Among 12 crystals that contain tungsten, which one has a Debye temperature of 267 K to within 10 K? We calculate the Debye temperature with PET-OMat-S in UPET, taking one candidate at a time. The table below lists the volume per atom of each candidate, as known from earlier calculations.

```
candidate   structure  volume per atom (Å³)
WN          NiAs type                10.202
WSi2GeO8         Pmmm                 9.650
TiTaAl9W         Fmm2                15.595
RhRu3W2Mo2         Pm                14.906
Re3W           P4/mmm                15.409
W7MoN8           Imm2                10.268
WP2             P-6m2                16.813
TiWSnTe6           Cm                29.150
Zr2WN3          P-3m1                11.422
Ba2WMoO8          I-4                17.559
NbWSi2           R-3m                16.477
TiAgRuW          P4mm                16.295
```

Among crystals that contain tungsten, a larger volume per atom mostly goes with a lower Debye temperature, as earlier results show. This tells us which candidates to try first.

For WP2, the first candidate, the calculation yields 363 K. We are above the target, so a crystal with a larger volume per atom comes next. For Ba2WMoO8, with 17.559 Å³, the value is 264 K. This value lies within the tolerance of the target, so this crystal is the one we were looking for.